Calculations with PBE in VASP 6.6.1 serve to establish the biaxial strain in the (100) plane at which CdHg4Te5 (I-4m2) attains a density of 7.08 g/cm³, within 0.01 g/cm³. The available runs are restricted to the settings -1.5, -0.75, 0, +0.75 and +1.5 %.

The first run, at 0 %, gives 7.01 g/cm³.

It is known that stretching a crystal usually lowers its density. With the present value too low, the appropriate next setting is −0.75 %, and it gives 7.07 g/cm³. The result agrees with the target of 7.08 g/cm³ within the tolerance, so no further run is needed.